### Which strain along [010] under uniaxial stress gives Ba2TaBiO6 (C2/m) the density I wanted

I searched for the strain along [010] under uniaxial stress at which the density of Ba2TaBiO6 (C2/m) comes to 8.090 g/cm³, with a tolerance of 0.008 g/cm³, running PET-OMat-S+D3(BJ) in UPET. I can only run the calculations at -4.5, -3, -1.5 and 0 %, so the answer has to come from one of those settings.

I started at -1.5 % and got 7.980 g/cm³. At this point the value is too low. Since stretching a crystal usually lowers its density, I moved to -4.5 %, which gave 8.087 g/cm³. That meets the target within the tolerance, after two runs.